The target is an elastic constant C12 of 54.0 GPa, within 5.0 GPa, among 8 crystals of four elements. Each candidate is calculated in turn with PET-OMAD-S, using UPET.

Known values of the mean nearest-neighbour distance from earlier calculations are collected for all candidates here.

```
candidate          mean nearest-neighbour distance (Å)
LiGaCdPt (F-43m)                                 2.717
MgZrOs2C4 (P4mm)                                 1.775
Al2GaInP4 (R3m)                                  2.380
MgCdTeSe (P4/mmm)                                2.886
CdHgTeS (R3m)                                    2.608
Cs2NaScF6 (Fm-3m)                                2.278
HfTaV2N4 (P3m1)                                  2.108
K4ZnBiAs (R3m)                                   3.000
```

Among crystals of four elements, a larger mean nearest-neighbour distance has mostly gone with a lower elastic constant C12 in earlier results, and the search uses this to choose. K4ZnBiAs comes first. Its elastic constant C12 is 8.9 GPa. With the result too low, LiGaCdPt is chosen for its smaller mean nearest-neighbour distance of 2.717 Å. It returns 100.7 GPa. The last two points, taken on a straight line, suggest a mean nearest-neighbour distance of about 2.861 Å. The best remaining match is MgCdTeSe, with 2.886 Å, and its result is 54.1 GPa. Here the crystal that was looked for is found, and no further candidates are needed.